For Hf2NiPtSn2 (R3m) we seek the biaxial strain in the (0001) plane that brings its density to 11.68 g/cm³, allowing a tolerance of 0.02 g/cm³. The calculations are run with MACE-MPA-0 in MACE. It should be borne in mind that the computations are limited to -1.5, -0.75, 0, +0.75 and +1.5 %.

Starting at 0 %, the result is 11.57 g/cm³. As the current value is too low and stretching a crystal usually lowers its density, the search moves to -0.75 %. This gives 11.67 g/cm³. This is within the tolerance, so the search stops here.